# Searching crystals of space group Imm2 that contain phosphorus for a given formation energy

Question: which of 10 crystals of space group Imm2 that contain phosphorus has a formation energy of -0.146 eV/atom, within 0.010 eV/atom? Formation energy was calculated one candidate at a time with PBE+D3(BJ) in CP2K. Mean atomic mass is available for all candidates beforehand:

```
candidate    mean atomic mass (u)
Ga5As3P2                    63.53
GaIn2As2P                   80.03
In5SbAs2P2                  90.77
Ga3SbP2                     65.48
Al3SbP2                     44.11
Ga2In3As3P2                 77.06
Al2GaAs2P                   50.75
B3SbP2                      36.02
Al5AsP4                     33.37
In5AsP4                     77.29
```

In crystals of space group Imm2 that contain phosphorus, the mean atomic mass and formation energy have mostly moved together in earlier results: a higher mean atomic mass, a higher formation energy. That is used to pick the next candidate.

Starting with GaIn2As2P, the formation energy comes out as -0.196 eV/atom.

Below target, so the next candidate has a higher mean atomic mass: In5SbAs2P2 at 90.77 u. It gives -0.146 eV/atom.

This crystal meets the target within the tolerance. Total: two runs.